We seek the strain along [110] under uniaxial stress at which Li3PS4 (I-42m) has a maximum zone-centre phonon frequency without LO shift of 515.2 cm⁻¹. A deviation of 0.4 cm⁻¹ is accepted. The maximum zone-centre phonon frequency without LO shift is calculated with PET-OMat-S, using UPET 0.3.1. Calculations are available only at the following settings: -2, -1, 0, +1 and +2 %.

At -1 %, the starting point, the value is 519.7 cm⁻¹. The value is above the target. The direction to move is not yet known, so we try +1 %. The result is 515.1 cm⁻¹.

The result is close enough to 515.2 cm⁻¹. The search is complete after two runs. If we interpolate between the runs, exactly 515.2 cm⁻¹ corresponds to about +0.96 %.